Which biaxial strain in the (0001) plane brings the density of Zn2PCl (P3m1) to 3.70 g/cm³, give or take 0.01 g/cm³? Runs with PBE+D3(BJ) in VASP settle it. The available runs cover -3.6, -2.4, -1.2 and 0 % and nothing in between.

Starting from -1.2 %, the calculation gives 3.76 g/cm³.

So far the result is too high, and stretching a crystal usually lowers its density. That points the search toward 0 %, where the value becomes 3.70 g/cm³. With the target reached within the tolerance, no further runs are needed. In total the search took two runs.